Calculations with PBEsol, performed in VASP 6.6.1, are used to find the biaxial strain in the (001) plane at which Si5GeN8 (Pm) has a density of 3.626 g/cm³, allowing a deviation of 0.009 g/cm³. Calculations are available only at the settings -2, -1, 0, +1 and +2 %.

A first calculation at 0 % gives a value of 3.580 g/cm³.

It is established that stretching a crystal usually lowers its density. Since the value so far is too low, the search moved to -1 %, where the calculation gave 3.625 g/cm³. This meets the target of 3.626 g/cm³ within the tolerance, and the search concludes after two runs.